### Selecting a crystal by substitution energy among sulfur-doped crystals

Target: a substitution energy of 1.722 eV within 0.090 eV. Candidates: 12 sulfur-doped crystals. Calculations: PBEsol, VASP 6.6.1, one at a time.

Values of distance to the site's neighbours from earlier calculations are as follows.

\begin{tabular}{lrrr}
\hline
candidate & crystal structure & defect & mean distance to neighbours (Å) \\
\hline
Ba2Bi2Se3O2 & C2/m & S-doped, cell of 27 atoms & 2.790 \\
Zr3HfCN3 & R3m & S-doped, cell of 32 atoms & 2.475 \\
TaNb5C6 & R32 & S-doped, cell of 24 atoms & 2.329 \\
In3As2N & P3m1 & S-doped, cell of 24 atoms & 2.730 \\
GaIn2As3 & I-4m2 & S-doped, cell of 30 atoms & 2.574 \\
HfTiN2 & Pmmm & S-doped, +0.5\% biaxial strain in the (100) plane, cell of 32 atoms & 2.405 \\
Zr2As3Se & P4mm & S-doped, cell of 24 atoms & 2.770 \\
Al2GaIn2P5 & R3m & S-doped, cell of 30 atoms & 2.480 \\
Ti2InN & P6\_3/mmc & S-doped, cell of 32 atoms & 2.263 \\
CsAgBr2 & Cmcm & S-doped, cell of 32 atoms & 2.462 \\
Tl2BiSb & P4/mmm & S-doped, cell of 32 atoms & 3.357 \\
In2CdSe4 & P-42m & S-doped, cell of 28 atoms & 2.507 \\
\hline
\end{tabular}

Trend for sulfur-doped crystals from earlier results: larger distance to the site's neighbours, mostly lower substitution energy. The candidates are chosen accordingly.

1. The first candidate is S-doped Zr3HfCN3. Its substitution energy: 1.996 eV.
2. Too high. Next candidate, larger in distance to the site's neighbours: S-doped GaIn2As3 (2.574 Å), with -0.014 eV.
3. The linear estimate for the distance to the site's neighbours is about 2.488 Å, and of the remaining candidates S-doped Al2GaIn2P5 comes nearest, with 2.480 Å. It gives 0.343 eV.

No crystal found. The distance to the site's neighbours sought lies between 2.475 Å and 2.480 Å, as follows from the results so far and the rule guiding the search. None of the remaining untried candidates has a distance to the site's neighbours there. Closest value: 1.996 eV, for S-doped Zr3HfCN3.